# Selecting from crystals of space group P4/nmm that contain sulfur by maximum zone-centre phonon frequency without LO shift

The question is which of 11 crystals of space group P4/nmm that contain sulfur reaches a maximum zone-centre phonon frequency without LO shift of 381.70 cm⁻¹, with a tolerance of 8.00 cm⁻¹. PBEsol calculations in VASP 6.6.1 test one candidate at a time.

The following values of volume per atom for the candidates come from earlier calculations.

```
candidate,volume per atom (Å³)
BaAuSF,19.97
RbLiS,22.86
RbKS,32.64
PbSnS2,24.65
KLiS,21.02
NaLiS,17.23
SrAgSF,18.18
BaAgSF,20.13
CsLiS,25.06
RbNaS,27.24
HfSiS,16.16
```

Earlier results for crystals of space group P4/nmm that contain sulfur show that those with a larger volume per atom mostly have a lower maximum zone-centre phonon frequency without LO shift, and this guides the choice. The first candidate is RbNaS, and its maximum zone-centre phonon frequency without LO shift comes out as 221.25 cm⁻¹. That is too low, so a crystal with a smaller volume per atom comes next: SrAgSF, with 18.18 Å³. It gives 310.64 cm⁻¹. The value falls short, so the next candidate has a smaller volume per atom: HfSiS (16.16 Å³), giving 376.12 cm⁻¹. This crystal meets the target within the tolerance, which ends the search.